The question was at which strain along [110] under uniaxial stress InSb (zinc blende) would have a minimum direct gap of 0.28 eV, to within 0.01 eV. Calculations with HISS+SOC in the unnamed code were used to answer it. Calculations could be done only for the settings 0, +1.2, +2.4 and +3.6 %, and no values between or beyond these were available.

The first setting tried was 0 %, and the result was 0.49 eV. The value from the first run was too high, and that run had been made at one end of the range of settings. This left only settings on one side, and of these +2.4 % was run next, giving 0.35 eV. A linear estimate from the last two runs put the target at about +3.6 %. The closest setting available was +3.6 %, and the run there gave 0.28 eV. This was close enough to 0.28 eV: +3.6 % gave 0.28 eV, and the search was finished after three runs.

The following table summarises the runs described above in the order in which they were performed.

| strain (%) | minimum direct gap (eV) |
|---|---|
| 0 | 0.49 |
| 2.4 | 0.35 |
| 3.6 | 0.28 |